### Adjusting the pressure to reach a target volume per atom in NiSi3P4 (I-42m)

At which pressure does the volume per atom of NiSi3P4 (I-42m) come to 17.063 Å³, within 0.040 Å³? This is found out here by a series of calculations with PBE, carried out in VASP. The choice of settings is limited, since a run can be set up only at 0, 2, 4 and 6 GPa.

The first run is made at 0 GPa, and a value of 17.677 Å³ is obtained. A value that is too high has been obtained. As pressure lowers the volume per atom, the next run is made at 2 GPa. This run yields 17.353 Å³. From the last two runs, a straight line gives about 3.8 GPa for the target. The closest available setting, 4 GPa, is chosen, and 17.061 Å³ is found. The difference from the target, 17.063 Å³, is now within the tolerance, so the search can be ended.